I searched 12 crystals of three elements for a minimum direct gap of 1.56 eV within 0.10 eV. The minimum direct gap of each candidate was computed individually with AM05 in VASP 6.6.1. The table below lists the volume per atom of each candidate, taken from earlier calculations.

| candidate | volume per atom (Å³) |
|---|---|
| BaTiO3 (R3m) | 13.001 |
| SrMgSe2 (P4/mmm) | 25.961 |
| SrMgS2 (P4/mmm) | 22.901 |
| CaAsO3 (Fm-3m) | 11.680 |
| HfSiO4 (Cmmm) | 10.103 |
| ZrHf3O8 (P-42m) | 10.879 |
| LuNbO4 (P-4m2) | 11.084 |
| MgZnSe2 (P3m1) | 24.502 |
| SrHfO3 (cubic perovskite) | 13.777 |
| Pb3Te2S (I4/mmm) | 31.207 |
| NaCuCl2 (P4/mmm) | 18.623 |
| PbZrO3 (cubic perovskite) | 14.192 |

For crystals of three elements, earlier results indicate that the minimum direct gap is mostly smaller where the volume per atom is larger. I chose the candidates accordingly.

I began with ZrHf3O8, which gave 4.47 eV.

The value was too high. SrMgSe2 has a larger volume per atom (25.961 Å³) and gave 0.91 eV.

A straight line through the last two results put the target at a volume per atom of about 23.207 Å³. Of the remaining candidates, SrMgS2 came nearest (22.901 Å³) and gave 1.62 eV.

That places the crystal within the tolerance, and the search among the candidates ended there.